Which of 9 films with (110) faces that contain tellurium has an electron affinity of 3.9 eV, within 0.1 eV? We compute the electron affinity one candidate at a time with LDA in GPAW 26.7.0. Earlier calculations give the band gap of each candidate:

| candidate | crystal structure | film | band gap (eV) |
|---|---|---|---|
| AgInTe2(110) | I-42d | 9.0 Å | 1.0 |
| Sb4Te5Se(110) | C2/m | 14.2 Å | 0.2 |
| AlAgTe2(110) | I-42d | 8.8 Å | 1.3 |
| ZnTe(110) | zinc blende | 12.7 Å | 1.7 |
| InCuTe2(110) | I-42d | 4.3 Å | 0.9 |
| CsSc3Au2Te6(110) | C2/m | 4.0 Å | 0.8 |
| CdTe(110) | zinc blende | 6.8 Å | 1.4 |
| SnPb2TeSe2(110) | I4/mmm | 9.2 Å | 0.2 |
| PbTe(110) | rock salt | 18.1 Å | 0.5 |

The choice is guided by earlier results for films with (110) faces that contain tellurium: where the band gap is larger, the electron affinity is mostly smaller.

1. For AgInTe2(110), the first candidate, the result is 4.3 eV.
2. Too high. Next is ZnTe(110), with the larger band gap of 1.7 eV, giving 3.6 eV.
3. A linear estimate from the last two results points to a band gap near 1.4 eV, so we take CdTe(110) (1.4 eV), the nearest remaining, and get 4.0 eV.

The target, 3.9 eV, is met within tolerance, so the search ends with this crystal after three runs.